Adjusting pressure to bring Zn3CdSe2S2 (P3m1) to a target change in volume per atom

Aim of these runs: find the pressure at which the change in volume per atom of Zn3CdSe2S2 (P3m1) comes to -7.435 % within 0.300 %. Method: PET-OMAD-S, program: UPET 0.3.1. Runs are possible at 2, 4, 6 and 8 GPa only, so I have to work with those points.

The first setting I try is 2 GPa. Result: -2.907 %. My first run was at one end of the range of settings, and its value came out too high. That leaves only settings on one side, so I ran 4 GPa next. It gives -5.407 %. The linear estimate from the last two runs is about 5.6 GPa. Nearest setting available: 6 GPa. Result: -7.595 %. Close enough to -7.435 %. I stop the search after three runs.